**On the choice of biaxial strain in the (0001) plane that gives WSeS (P-6m2) a desired effective hole mass**

We ask what biaxial strain in the (0001) plane brings the effective hole mass of WSeS (P-6m2) to 0.77 mₑ, allowing a deviation of 0.01 mₑ. The answer is sought through calculations with GFN1-xTB in tblite 0.8.0. Only the settings -2.4, -1.2, 0, +1.2 and +2.4 % are open to calculation, which means that the value in question has to be located within this fixed set.

Starting at 0 %, one obtains 0.72 mₑ.

The result falls short of the target. With only one run it is not yet known which way the setting should change, so a second run follows at +2.4 %, and it yields 0.66 mₑ.

On a linear estimate based on the last two runs the target lies at roughly -2.0 %. Of the settings available, -2.4 % comes closest, and there the result is 0.84 mₑ.

The target is now bounded by the results at -2.4 % and 0 %. A run at -1.2 %, which lies between the two, gives 0.77 mₑ.

This meets the target 0.77 mₑ within the tolerance, which concludes the search after four runs.